Out of 8 crystals of three elements, one with a volume per atom of 18.7 Å³ is wanted, within 0.2 Å³. The volume per atom of each candidate is calculated separately, with r2SCAN+SOC in the unnamed plane-wave code.

The table below lists the mean atomic mass of each candidate, which is already known.

| candidate | structure | mean atomic mass (u) |
|---|---|---|
| LuOs2B2 | I4/mmm | 115.41 |
| CaPd2Ge2 | I4/mmm | 79.64 |
| AgInTe2 | I-42d | 119.47 |
| BaTiO3 | P4mm | 46.64 |
| BaZrO3 | cubic perovskite | 55.31 |
| HfSiO4 | I4_1/amd | 45.10 |
| KTaO3 | cubic perovskite | 53.61 |
| SrCo2As2 | I4/mmm | 71.07 |

In earlier results for crystals of three elements, the mean atomic mass and the volume per atom mostly rise together, so that a higher mean atomic mass tends to mean a larger volume per atom. The candidates are picked with this in mind.

A first calculation for SrCo2As2 gives a volume per atom of 18.1 Å³. That is too low. A candidate with a higher mean atomic mass is needed, so CaPd2Ge2 (79.64 u) comes next and gives 18.8 Å³. This is the crystal the search was looking for.